The transverse strain of SrTiSnPbO6 (R3m) depends on the strain along [0001] under uniaxial stress. We look for the setting that gives -0.33 %, within 0.04 %. Each run uses PBE in VASP 6.6.1. We can run the calculation only at -1.5, -0.75, +0.75 and +1.5 %.

We start at -1.5 %. The result is 0.37 %. Physics points the way here: a crystal that is stretched in one direction usually shrinks across it. With the value too high, we pick -0.75 %. The result is 0.18 %. We draw a straight line through the last two results. It hits the target near +1.26 %. We run at +1.5 %, the closest setting, and get -0.35 %. That is close enough to -0.33 %, and we stop here after three runs.